Goal: a density of 4.81 g/cm³, within 0.20 g/cm³, among 10 crystals that contain boron. The density comes from PBEsol calculations in the unnamed code, one candidate at a time.

Here is the mean atomic mass of each candidate, known beforehand.

| candidate | structure | mean atomic mass (u) |
|---|---|---|
| TiB | P6_3/mmc | 29.34 |
| MgB2C2 | Pnnm | 13.99 |
| BAs | R3m | 42.87 |
| BH8C2N | P-1 | 4.74 |
| MgB2 | P6/mmm | 15.31 |
| Nb2BS | P6_3/mmc | 57.17 |
| TiB | P4/mmm | 29.34 |
| Ir3BBr | Pm-3m | 133.47 |
| BN | zinc blende | 12.41 |
| FeB | I4_1/amd | 33.33 |

The choice is guided by earlier results for crystals that contain boron. In these, crystals with a higher mean atomic mass mostly also have a higher density.

The calculation for Ir3BBr, the first candidate, gives 15.48 g/cm³.

Too high, so I pick FeB, whose mean atomic mass is lower at 33.33 u. Its result is 7.12 g/cm³.

The last two results, on a straight line, call for a mean atomic mass near 5.66 u. BH8C2N comes closest with 4.74 u and gives 0.91 g/cm³.

Since the value is too low, a higher mean atomic mass is needed. TiB (P4/mmm) has 29.34 u and gives 4.72 g/cm³.

With this, the crystal that meets the target of 4.81 g/cm³ is found, and the search ends.